Searching among crystals that contain titanium for a crystal with a chosen density of states near the Fermi level

Calculations at the WC level in FLEUR are used here to find, one by one, which of 10 crystals that contain titanium has a density of states near the Fermi level of 1.27 states/eV per atom, within 0.04 states/eV per atom. Relaxation of the structures had been done with PBEsol before this step. Known values of mean atomic mass for the candidates are collected below.

```
candidate          mean atomic mass (u)
Ti6O (P-31m)                         43
HfTi2CrN4 (Cmmm)                     48
Ti4Ag3Ir (P4/mmm)                    88
TiMo (Cmmm)                          72
ScTiCo4 (F-43m)                      55
Ti3VSi4 (Pmmm)                       38
Ti3In (Pm-3n)                        65
TiSi2 (Fddd)                         35
Ti2SiGe (Pmmm)                       49
ZrTi2PtSi4 (Pm)                      62
```

Earlier results for crystals that contain titanium show that those with a higher mean atomic mass mostly have a higher density of states near the Fermi level. This guides the choice among the candidates.

The search begins with Ti2SiGe, which gives 0.58 states/eV per atom. Since the result is too low, Ti4Ag3Ir is chosen next for its higher mean atomic mass of 88 u, and it gives 1.30 states/eV per atom. That matches 1.27 states/eV per atom closely enough, so the search stops after two runs.